### Setting the biaxial strain in the (010) plane to reach a target density in LuScSi2O7 (C2)

At which biaxial strain in the (010) plane does the density of LuScSi2O7 (C2) come to 4.775 g/cm³, within 0.008 g/cm³? We answered this with PBE calculations in CP2K. Only -1.6, -0.8, 0, +0.8 and +1.6 % are available as settings for the runs.

The first run, at +0.8 %, gives 4.737 g/cm³.

The current result is too low. Because stretching a crystal usually lowers its density, the search moved to 0 %, which gave 4.775 g/cm³. This lies within the tolerance, which ends the search after two runs.